Using LDA in VASP 6.6.1, we look for the biaxial strain in the (001) plane at which the strain normal to the plane of SiS2 (I-42d) equals 1.82 % to within 0.20 %. We can run the calculation at -1.5, -0.75, +0.75 and +1.5 %, and at no other setting.

At +0.75 %, the first calculation gives −0.89 %.

The result so far is too low, and a crystal that is stretched in a plane usually gets thinner across it. On that basis the search continues with −1.5 %, which returns 1.82 %. This is within the tolerance, so the search ends here.